Finding the biaxial strain in the (001) plane that gives Na2SO4 (Fddd) a chosen volume per atom

For Na2SO4 (Fddd), the volume per atom should reach 13.37 Å³, within 0.05 Å³. The task is to find the biaxial strain in the (001) plane at which this happens. Each run is a PET-OMAD-S calculation in UPET 0.3.1. Runs are possible only at the following settings: 0, +1.5, +3 and +4.5 %.

The first calculation is at 0 %. The result is 12.76 Å³.
So far the result is too low. Since stretching a crystal usually gives it more volume, the next setting should be +3 %. The run with +3 % gives 13.38 Å³.
This is within the tolerance. The search is complete.